The question was which of 11 crystals that contain gallium had an effective electron mass of 0.25 mₑ, within 0.01 mₑ. The effective electron mass was calculated for one candidate at a time with r2SCAN+D4 in the unnamed plane-wave code.

Earlier calculations had provided the band gap for every candidate. These values are given in the following table.

| candidate | structure | band gap (eV) |
|---|---|---|
| Zn2GaAgS4 | I-42m | 2.09 |
| GaAuS2 | I-42d | 0.41 |
| GaAlAs2 | P-4m2 | 1.50 |
| GaInSe2 | P6_3mc | 0.96 |
| AlGaO3 | R32 | 5.05 |
| AlGa2AsP2 | P3m1 | 1.60 |
| Ga2Se2S | Imm2 | 1.85 |
| GaIn3Cd2O8 | R-3m | 1.65 |
| Be2GaCuS4 | I-42m | 2.49 |
| GaInS2 | P6_3mc | 1.51 |
| AlGaIn2O6 | Cm | 2.55 |

In selecting candidates, I relied on the trend found earlier for crystals that contain gallium: those with a larger band gap mostly showed a larger effective electron mass.

The first candidate was GaAuS2, whose effective electron mass came out as 0.09 mₑ. To bring the value up, the search moved to a larger band gap: Ga2Se2S, with 1.85 eV, gave 0.19 mₑ. The last two results, joined by a straight line, pointed to a band gap of about 2.71 eV. The nearest remaining candidate, AlGaIn2O6 with 2.55 eV, gave 0.25 mₑ. This was the crystal that had been sought, and the search ended there.